Task: find the biaxial strain in the (11-20) plane that brings the volume per atom of K3I2Cl (P-3m1) to 40.54 Å³ (tolerance 0.10 Å³). Method: MACE-MPA-0, program: MACE. Only the following settings are available for calculation: -2.4, -1.2, 0, +1.2 and +2.4 %.

The first run, at 0 %, gives 41.10 Å³. The last result is too high, and stretching a crystal usually gives it more volume. Accordingly, -1.2 % is tried next. It yields 40.53 Å³.

The result lies within the tolerance, and the search stops here, after two runs. The interpolated setting for exactly 40.54 Å³ is about -1.18 %.